## Tuning the volume per atom of AgB (P6_3/mmc) by share of B replaced by C

At which share of B replaced by C does AgB (P6_3/mmc) have a volume per atom of 12.92 Å³, within 0.08 Å³? This is determined with r2SCAN calculations in VASP. The available settings are limited to 0, 25, 50, 75 and 100 %. No other values can be run.

Run 1 is at 50 %: 13.35 Å³.
Above target, direction unknown. Next run at 25 %: 13.11 Å³.
The last two runs, joined by a straight line, meet the target at roughly 5 %. The next run is at 0 %: 12.90 Å³.
The result lies within the tolerance, and no further runs are needed.